# Going through crystals that contain lanthanum for one with the wanted maximum zone-centre phonon frequency without LO shift

Task: among 9 crystals that contain lanthanum, find one with a maximum zone-centre phonon frequency without LO shift of 552.5 cm⁻¹ to within 20.0 cm⁻¹. Candidates are calculated one after another with PET-OMAD-S in UPET. Below is the volume per atom per candidate, as found in earlier calculations.

```
candidate            volume per atom (Å³)
LaMg2 (cubic Laves)                27.311
La3Ge2N3O4 (Immm)                  12.591
LaRu3SiSb (P-6m2)                  18.013
Rb3La2P3 (R-3m)                    43.949
LaCd4 (I4/mmm)                     24.898
LiLaSnP2 (Pmmm)                    20.521
LaHfPt2 (Amm2)                     21.254
La2AgPtGe2 (P-6m2)                 22.453
La2Al4Cu3Ag3 (Amm2)                18.042
```

Earlier results for crystals that contain lanthanum show that those with a larger volume per atom mostly have a lower maximum zone-centre phonon frequency without LO shift, which helps pick the next candidate.

We started with LaMg2. Its maximum zone-centre phonon frequency without LO shift comes out at 281.5 cm⁻¹. Too low, so we chose La3Ge2N3O4, with a smaller volume per atom of 12.591 Å³. It gives 816.9 cm⁻¹. Linear estimate: a volume per atom of about 19.860 Å³. The nearest remaining candidate is LiLaSnP2 at 20.521 Å³, which gives 321.6 cm⁻¹. A straight line through the last two results puts the target at a volume per atom of about 16.824 Å³. Of those left, LaRu3SiSb (18.013 Å³) is closest, and it gives 384.9 cm⁻¹. Wrapping up the search here. None of the candidates we haven't tried has a volume per atom between 12.591 Å³ and 18.013 Å³, which is where the results so far and the guiding rule say the wanted crystal should be. LaRu3SiSb came closest with 384.9 cm⁻¹.